Below, 10 crystals of space group R3m are examined one at a time until one has a longitudinal speed of sound within 0.200 km/s of 6.529 km/s. Each longitudinal speed of sound is calculated with PBEsol in Quantum ESPRESSO 7.5.

For each candidate, the volume per atom from earlier calculations is as follows.

```
candidate   volume per atom (Å³)
AlBP2                      15.82
MgCdSe2                    27.19
B2SbP                      14.62
Pb2ClF3                    20.49
AlBPN                      11.44
Al3B2As3P2                 18.11
BaPH                       23.65
GaBP2                      15.61
ZnBeTeSe                   22.16
InBP2                      17.83
```

Earlier results for crystals of space group R3m show that those with a larger volume per atom mostly have a lower longitudinal speed of sound. This guides the choice of the next candidate. For the first candidate, AlBPN, the longitudinal speed of sound comes out as 10.430 km/s. The value is too high, which points to a larger volume per atom. The next choice, Pb2ClF3 at 20.49 Å³, yields 3.052 km/s. Drawing a straight line through the last two results, we expect the target near a volume per atom of 16.23 Å³. AlBP2, with 15.82 Å³, is the nearest remaining candidate and gives 8.835 km/s. A linear estimate from the last two results points to a volume per atom of about 17.68 Å³. The closest candidate left is InBP2, at 17.83 Å³. It gives 5.729 km/s. The search ends here without a match. Judging by the results so far and the rule that guided the search, the crystal we are looking for should have a volume per atom between 15.82 Å³ and 17.83 Å³, but none of the candidates not yet computed falls in that range. The closest result came from InBP2, at 5.729 km/s.